Suppose we want the mean nearest-neighbour distance of Zn5TeSe3S (Imm2) to be 2.484 Å, give or take 0.001 Å. What biaxial strain in the (001) plane is needed? Calculations with PBE, using VASP, will tell us. You cannot pick any setting you like, though. A run can be carried out at -1.6, -0.8, 0, +0.8 and +1.6 % only.

A first run at 0 % returns 2.478 Å. At the moment the value is too low. It helps to recall that stretching a crystal usually moves its atoms apart. Following this, we choose +0.8 %, and the result is 2.484 Å. That falls within the tolerance, and the search is complete.